Finding among crystals that contain zirconium a crystal with a given Fermi velocity

The target is a Fermi velocity of 10.49 ×10⁵ m/s, within 0.20 ×10⁵ m/s, and the candidates are 11 crystals that contain zirconium. Calculations with WC in GPAW 26.7.0 are run for one candidate after another. Before these calculations, the structures had been relaxed with a different method, PBEsol. The following table gives the mean atomic mass of every candidate, which is known in advance.

| candidate | structure | mean atomic mass (u) |
|---|---|---|
| ZrMoN2 | R-3m | 53.80 |
| ZrAs | wurtzite | 83.07 |
| ZrWC2 | P-6m2 | 74.77 |
| ZrTiCu | I4mm | 67.55 |
| ZrN | rock salt | 52.62 |
| ZrHfCu | I4mm | 111.09 |
| ZrTaC2 | R-3m | 74.05 |
| ZrAs | NiAs type | 83.07 |
| ZrMoN2 | P4/mmm | 53.80 |
| ZrHfN2 | R-3m | 74.43 |
| ZrN | NiAs type | 52.62 |

For crystals that contain zirconium, earlier results indicate that the Fermi velocity is mostly lower where the mean atomic mass is higher. The search uses this to decide which candidate to try.

For the first candidate, ZrAs (wurtzite), the calculation gives 1.66 ×10⁵ m/s. To bring the value up, the next candidate should have a lower mean atomic mass. The choice is ZrN (rock salt), at 52.62 u, which gives 10.53 ×10⁵ m/s. The search is complete after two runs, because this crystal matches the target within the tolerance.